# Target density of CsBiF4 (R-3m): scan over pressure

This search looked for the pressure at which CsBiF4 (R-3m) had a density of 6.27 g/cm³, within 0.03 g/cm³. All runs used PBEsol in VASP. Only the settings 0, 1.5, 3 and 6 GPa were accessible to the calculations.

A first run was made at 0 GPa. It gave 5.93 g/cm³. The value at that point was too low. Since pressure raises the density, the next run used 1.5 GPa, which gave 6.10 g/cm³. From the last two runs, a linear estimate placed the target near 3.0 GPa. We used the closest available setting, 3 GPa, and obtained 6.26 g/cm³. This met the requirement, and no further runs were made.